The target here is an onset of strong absorption of 4.215 eV for SrSnO3 (Imma), accepted within 0.030 eV. Runs at different values of the biaxial strain in the (100) plane are calculated with r2SCAN in VASP 6.6.1 until one meets it. Calculations are possible at -2, -1, 0, +1 and +2 %. Settings in between these values are not covered.

A first run is made at 0 %. It gives 4.019 eV. The result lies below the target. With only one run, the direction is not yet known, so the next run is placed at +2 %. It gives 3.678 eV.

The last two results define a straight line that reaches the target at about -1.1 %. Since the closest setting available is -1 %, the next run uses it and gives 4.198 eV. The search is complete after three runs, because this value is within the tolerance.